ScAl2 (cubic Laves): vary biaxial strain in the (001) plane until the volume per atom is 18.1 Å³ (tolerance 0.1 Å³). Calculated with LDA using VASP. Runs are available only at 0, +1.5, +3 and +4.5 %.

First run at 0 % gives 17.3 Å³.

+1.5 % was chosen next because stretching a crystal usually gives it more volume and the value so far is too low. It gives 17.7 Å³.

From a linear fit to the last two runs, target near +3.0 %. Closest setting +3 % gives 18.2 Å³.

The result is close enough to 18.1 Å³. Search ends.